The task is to find, among 16 crystals that contain caesium, a crystal whose maximum zone-centre phonon frequency without LO shift is 262 cm⁻¹ within 10 cm⁻¹. Each candidate is calculated in turn with PET-OMAD-S, using UPET.

The following table lists the volume per atom of the candidates, as found in earlier calculations.

| candidate | volume per atom (Å³) |
|---|---|
| Cs4Sb3Br3 (Cm) | 44.680 |
| CsO2 (I4/mmm) | 22.125 |
| Cs2AuPCl6 (P4/mmm) | 26.550 |
| CsInS2 (R-3m) | 26.168 |
| CsYSe2 (R-3m) | 31.147 |
| Cs2Ge2Br3Cl3 (P-4m2) | 30.572 |
| Cs2HfI6 (Fm-3m) | 42.247 |
| CsGeI2Br (Pmmm) | 37.261 |
| CsMgBi (P4/nmm) | 37.278 |
| CsLuS2 (R-3m) | 26.871 |
| CsRbW4S12 (F-43m) | 26.677 |
| CsBiTe2 (R-3m) | 39.840 |
| Cs2AgBiI6 (P4/mmm) | 43.765 |
| CsAsBr4 (Cmmm) | 39.556 |
| Cs2PdBr6 (Fm-3m) | 32.766 |
| CsInSe2 (I4/mcm) | 32.185 |

Earlier results for crystals that contain caesium show that those with a larger volume per atom mostly have a lower maximum zone-centre phonon frequency without LO shift. We use this to guide the choice.

We begin with Cs4Sb3Br3, and its maximum zone-centre phonon frequency without LO shift is found to be 218 cm⁻¹. That is too low, so we turn to a crystal with a smaller volume per atom: Cs2AgBiI6, whose volume per atom is 43.765 Å³. It gives 112 cm⁻¹. This result for Cs2AgBiI6 runs against the rule of thumb, showing that other things besides the volume per atom matter. The search continues. To bring the value up, we move to CsAsBr4, whose volume per atom of 39.556 Å³ is smaller. Its result is 200 cm⁻¹. Drawing a straight line through the two most recent results, we expect the target near a volume per atom of 36.591 Å³. The closest remaining candidate is CsGeI2Br, at 37.261 Å³, which yields 138 cm⁻¹. Against expectation, CsGeI2Br moves us away from the target, so the volume per atom alone cannot guide the choice. We go on. Since the value is too low, we choose Cs2PdBr6, with a smaller volume per atom of 32.766 Å³, and obtain 257 cm⁻¹. This is the crystal that meets the target of 262 cm⁻¹, and we stop after five runs.